Screening crystals that contain tin by maximum zone-centre phonon frequency without LO shift

Among 15 crystals that contain tin, the aim was to find one whose maximum zone-centre phonon frequency without LO shift is 319.3 cm⁻¹, give or take 30.0 cm⁻¹. Each candidate was calculated in turn with MACE-MPA-0+D3(BJ), using MACE 0.3.16. The table below gives the volume per atom for each candidate, taken from earlier calculations.

| candidate | volume per atom (Å³) |
|---|---|
| CdGe2SnO7 (C2) | 13.13 |
| Sr2ZrSnO6 (I4/m) | 13.77 |
| Y2TiSnO6 (R32) | 14.54 |
| ZrHf2SnS8 (P2/m) | 22.00 |
| Cd2SiSnO6 (R3) | 11.85 |
| ZnSnO2 (P4/nmm) | 14.86 |
| SiGeSn2O8 (Cmmm) | 10.48 |
| SiSn2PbO8 (C2) | 13.84 |
| HfSi2SnO8 (P2) | 11.07 |
| SnTeO4 (Cmmm) | 13.55 |
| Sn3As4 (P-43m) | 27.77 |
| HfSn2S6 (C2/m) | 22.02 |
| SnSiO4 (Ima2) | 23.66 |
| GeSnSe4 (C2/m) | 23.50 |
| ZnCdSnO4 (Pmma) | 13.10 |

Past results for crystals that contain tin show the volume per atom and maximum zone-centre phonon frequency without LO shift moving in opposite directions for the most part, with a larger volume per atom generally meaning a lower maximum zone-centre phonon frequency without LO shift. That shaped the order of the search. For SnTeO4, the first candidate, the maximum zone-centre phonon frequency without LO shift came out as 606.3 cm⁻¹. That is too high, so the next candidate had a larger volume per atom: ZrHf2SnS8, at 22.00 Å³. It gave 331.2 cm⁻¹. This crystal fits the target, so no further candidates needed checking.